To find the strain along [010] under uniaxial stress that gives Al2In2AsN3 (Cm) a uniaxial stress of -3.140 GPa (within 0.300 GPa), I ran CP2K 2026.2 with LDA at several settings. Keep in mind that the settings are limited to -2.4, -1.2, +1.2 and +2.4 %.

First I tried +2.4 %. The result was 3.683 GPa. We are too high at this point. It is known that more stretching needs more tensile stress. That points to -1.2 %, which gives -1.773 GPa. A linear estimate from the last two runs puts the target near -2.1 %. I used -2.4 %, the closest setting available. The result was -3.285 GPa. This lies within the tolerance of the target. The search took three runs.

Here are all the runs, in the order I made them.

```
strain (%)  uniaxial stress (GPa)
2.4                         3.683
-1.2                       -1.773
-2.4                       -3.285
```